For Cs2SnPbBr6 (P4/mmm), we search for the share of Br replaced by I that gives a density of 4.66 g/cm³ within 0.01 g/cm³. The runs use PBEsol in VASP 6.6.1. Calculations are available only at 0, 16.7, 66.7, 83.3 and 100 %.

We start at 100 %. This gives 4.75 g/cm³.

The search began at an end of the available settings. That result exceeds the target. The next candidate is 66.7 %, on the only side left. It yields 4.66 g/cm³.

The result lies within the tolerance. The search ends after two runs.